## Thickness of a film with (11-20) faces as a control on the density of states near the Fermi level of HfMoN2 (P-6m2)

The task is to find the thickness of a film with (11-20) faces at which the density of states near the Fermi level of HfMoN2 (P-6m2) reaches 0.612 states/eV per atom, within 0.010 states/eV per atom, using PBEsol calculations in Quantum ESPRESSO. The available settings were limited to 4.4, 5.9, 7.3 and 8.8 Å.

At 4.4 Å, the first run yields 0.677 states/eV per atom. With the first setting already at the limit of the range and its result too high, every remaining candidate lies on one side. Next in line is 5.9 Å, with a result of 0.615 states/eV per atom. This is within the tolerance, and the search ends after two runs.